Locating a target transverse speed of sound among crystals that contain arsenic

One candidate at a time, the transverse speed of sound of 10 crystals that contain arsenic is calculated with PET-OMAD-S in UPET until one lies within 0.040 km/s of 2.272 km/s. Each candidate's mean atomic mass, known beforehand, appears in the table below.

```
candidate          mean atomic mass (u)
MgSiAs2 (Pna2_1)                   50.6
Ga2In3As3P2 (R3m)                  77.1
Y4AsP3 (Pm-3m)                     65.4
Nb4As3P (Cm)                       78.4
ZnSnAs2 (Ama2)                     83.5
LaScAs2 (P4/mmm)                   83.4
Al4AsP3 (P3m1)                     34.5
Ag6AsPTe8 (Pm)                    110.9
TaWMoAs3 (P3m1)                   114.3
Ga3InAsN3 (P3m1)                   55.1
```

Earlier results for crystals that contain arsenic show that those with a higher mean atomic mass mostly have a lower transverse speed of sound, and this guides the choice.

Starting with MgSiAs2, the calculation gives 2.672 km/s. Too high. Next comes Y4AsP3, whose mean atomic mass is higher, at 65.4 u, and its result is 3.272 km/s. The result for Y4AsP3 moved away from the target, against the rule of thumb, so the mean atomic mass is not all that counts. The search continues. With the result too high, Ag6AsPTe8 is chosen for its higher mean atomic mass of 110.9 u. It yields 1.295 km/s. Linear estimation from the last two results suggests a mean atomic mass of about 88.4 u. With 83.5 u, ZnSnAs2 is the nearest candidate left. It yields 2.262 km/s. Thus the crystal being looked for is found after four runs.